# Tuning the volume per atom of SrO (rock salt) through the share of Sr replaced by Ca

For SrO (rock salt), the share of Sr replaced by Ca is to be found at which the volume per atom comes to 16.10 Å³, with a tolerance of 0.20 Å³. The runs are done with PBEsol in Quantum ESPRESSO 7.5. No settings other than 0, 25, 50, 75 and 100 % are accessible for the runs.

A starting run at 100 % yields 13.55 Å³. Too low a value was returned by the first run, made at an extreme setting. This left settings on a single side, of which 75 % was taken next. It gave 14.46 Å³. A straight line through the last two runs reaches the target at about 30 %. The nearest available setting, 25 %, gives 16.08 Å³. This result is accepted, as it falls within the tolerance of the target. The search required three runs.